A target volume per atom among crystals that contain tellurium

Calculations with PBE in VASP are run on 11 crystals that contain tellurium in turn. The aim is a volume per atom of 21.2 Å³. The tolerance is 0.5 Å³. Each candidate's mean atomic mass is available before the search starts. The values are as follows.

| candidate | structure | mean atomic mass (u) |
|---|---|---|
| ZnBe2Te2O | I4/mmm | 59.1 |
| BeTe3 | P6_3/mmc | 98.0 |
| Li3TeH | Pm-3m | 29.9 |
| TeS2 | fluorite | 63.9 |
| SnTeS4 | Cmmm | 62.4 |
| Sn2As2Te | P-4m2 | 103.0 |
| Al3Te | Cu3Au type | 52.1 |
| CdTe2 | Pnnm | 122.5 |
| PbTe | CsCl type | 167.4 |
| Mg2Cd3Te5 | I-4m2 | 102.4 |
| Zn3CdTe4 | Pmm2 | 102.4 |

Earlier results cover crystals that contain tellurium. They show that a higher mean atomic mass mostly comes with a larger volume per atom. The workflow uses this to pick candidates. Candidate one is PbTe. It yields 31.9 Å³. This result is too high. The next candidate therefore has a lower mean atomic mass. It is Mg2Cd3Te5, with a mean atomic mass of 102.4 u. Its result is 35.5 Å³. The result for Mg2Cd3Te5 does not follow the rule of thumb. It lies further from the target. Other factors besides the mean atomic mass matter. Since the value is too high, the next crystal needs a lower mean atomic mass. Li3TeH has a mean atomic mass of 29.9 u. Its calculated value is 14.7 Å³. A straight line through the last two results puts the target at a mean atomic mass of about 52.6 u. Among the remaining candidates, Al3Te comes nearest, at 52.1 u. It gives 20.9 Å³. This crystal meets the tolerance. The search among candidates is complete.